Our aim is a volume per atom of 26.631 Å³ for AlGa4Sb3AsP (Cm), within 0.050 Å³. The setting to vary is the strain along [001] under uniaxial stress, and each run is a PBE calculation in the unnamed code. Runs can be done at -3, -1.5, 0, +1.5 and +3 %, but not at any setting in between or beyond.

We start at +1.5 % and get 26.897 Å³. The current result is too high. Given that stretching a crystal usually gives it more volume, the setting -1.5 % is the sensible next step, and it yields 26.392 Å³. A linear estimate from the last two runs points to about -0.1 %. We use 0 %, the nearest setting we can run, and obtain 26.642 Å³. That meets the target of 26.631 Å³. The search is complete after three runs.